Among 12 crystals that contain fluorine, I looked for one with a volume per atom of 18.5 Å³ to within 0.4 Å³, running PBE in VASP 6.6.1 on one candidate after the other. For each candidate the mean atomic mass is already available, as listed here.

```
candidate         structure  mean atomic mass (u)
MgTeF6                Pm-3m                 33.24
PtF2                 P4/mmm                 77.69
Na6H5F               P4/mmm                 13.50
AlHF2                 P-3m1                 16.50
LiF                      Cc                 12.97
ZnPd4F3                Cmmm                 68.51
LaF5                 P4/mmm                 38.98
BaWF3      cubic perovskite                 75.63
Zn2F                 P6/mmm                 49.92
TaF             zinc blende                 99.97
Hf3F2                 Pm-3m                114.69
NaF             zinc blende                 20.99
```

In earlier results for crystals that contain fluorine, the mean atomic mass and the volume per atom mostly rise together. A higher mean atomic mass therefore points to a larger volume per atom, and that guides the choice.

The search begins with LiF, which gives 7.7 Å³.

To bring the value up, the next candidate has a higher mean atomic mass: TaF (99.97 u). The result is 15.0 Å³.

That is too low, so the next pick has a higher mean atomic mass: Hf3F2, with 114.69 u. It gives 18.4 Å³.

This is close enough to 18.5 Å³, and the search ends here after three runs.